The question here is at which pressure the lattice parameter a of Ta2ZnO6 (C2/m) comes to 9.4704 Å, to within 0.0200 Å. Calculations with PBEsol in SIESTA 5.4.2 are used to find it. Only the following settings can be computed: 0, 5, 10, 15 and 20 GPa.

A first run at 5 GPa gives a value of 9.6888 Å. We know that pressure usually shortens the lattice parameters. With the current value too high, this points to 10 GPa as the next setting, and the run there gives 9.5821 Å. A straight line through the last two runs reaches the target at about 15.2 GPa. The nearest setting available is 15 GPa, which gives 9.4835 Å. This is within the tolerance, so the search ends here.